# Which of the crystals of space group I-4 has the required band gap?

Which of 13 crystals of space group I-4 has a band gap of 1.19 eV, to within 0.07 eV? The band gap is calculated with WC in FLEUR, one candidate at a time. It should be borne in mind that the atomic positions and cell shapes come from a prior relaxation with HSE06. The known mean atomic masses of the candidates are these.

```
candidate	mean atomic mass (u)
MgCuAgSiSe4	67
CuAgHgSiSe4	89
Ga4SiGeS2	55
MgBeGe2P4	38
Al2AgAuS4	61
GaInCu2S4	55
LiAl2AgSe4	61
LiAl2AgTe4	85
ZnCuAgSiSe4	73
AlAg2BSe4	71
AlAu2BSe4	93
LiAl2AgS4	37
Sc2CuAgS4	49
```

In earlier results for crystals of space group I-4, those with a higher mean atomic mass have mostly had a smaller band gap, so we choose candidates with this in mind. We begin with LiAl2AgS4, and its band gap is found to be 2.57 eV. To bring the value down, we move to AlAg2BSe4, whose mean atomic mass of 71 u is higher. Its result is 1.15 eV. That matches the target of 1.19 eV, so this crystal is the one sought.